### Search among crystals that contain aluminium for a target band gap

Target: a band gap of 0.933 eV, within 0.100 eV. Candidates: 13 crystals that contain aluminium. Method: PBE+D3 in Quantum ESPRESSO 7.5, one candidate per run. All calculations used geometries relaxed beforehand with PBE. Known values of the mean atomic mass for all candidates are given in the following table.

\begin{tabular}{lrr}
\hline
candidate & structure & mean atomic mass (u) \\
\hline
Al2In2Sb2AsP & Pm & 79 \\
AlIn3P4 & Pmm2 & 62 \\
AlInAg2 & Pmm2 & 89 \\
AlInP2 & P-4m2 & 51 \\
Al2GaN3 & Pm & 28 \\
AlN & wurtzite & 20 \\
AlInCu2O4 & P-31m & 42 \\
Al4In4SbAs7 & Pm & 76 \\
AlInSbAs & R3m & 85 \\
AlIn3Sb4 & Pmm2 & 107 \\
Al2PCl & Pmn2\_1 & 30 \\
AlGaIn2AsP3 & Pmm2 & 62 \\
AlGa2As3 & Imm2 & 65 \\
\hline
\end{tabular}

Earlier results show that band gaps of crystals that contain aluminium mostly fall as their mean atomic masses rise. The choice of candidates follows this.

AlN is calculated first and gives 4.036 eV. Since the value is above the target, AlInSbAs is chosen next for its higher mean atomic mass of 85 u. It yields 0.000 eV. Fitting a straight line to the last two points, the target corresponds to a mean atomic mass near 70 u. AlGa2As3, at 65 u, is the nearest candidate left and yields 0.621 eV. From a straight line through the two most recent results, the target lies at a mean atomic mass of about 55 u. The next run is therefore AlInP2 (mean atomic mass 51 u), giving 1.546 eV. Too high. Moving to a higher mean atomic mass, the next run is AlIn3P4 (mean atomic mass 62 u), with a result of 0.939 eV. The crystal therefore matches the target, and no further candidates are needed.